Adjusting the pressure to obtain a chosen lattice parameter b for Ga4AsP3 (Amm2)

Using the unnamed code with r2SCAN, runs at several settings were made to find the pressure at which the lattice parameter b of Ga4AsP3 (Amm2) is 7.655 Å, within 0.020 Å. Only the settings 0, 1.5, 3 and 6 GPa were available for the runs.

At 6 GPa, the first calculation gives 7.625 Å. Physics gives a clear hint here: pressure usually shortens the lattice parameters. With the value too low, the next setting to try was 1.5 GPa, and it produced 7.741 Å. With the target between the results for 1.5 GPa and 6 GPa, the setting 3 GPa, which lies between these two, was tried next and gives 7.700 Å. Neither 3 GPa nor 6 GPa meets the tolerance, although the target of 7.655 Å lies between their results and the two settings are neighbours. The closest result is 7.625 Å, from 6 GPa. Drawing a straight line between both results gives about 4.8 GPa for the target.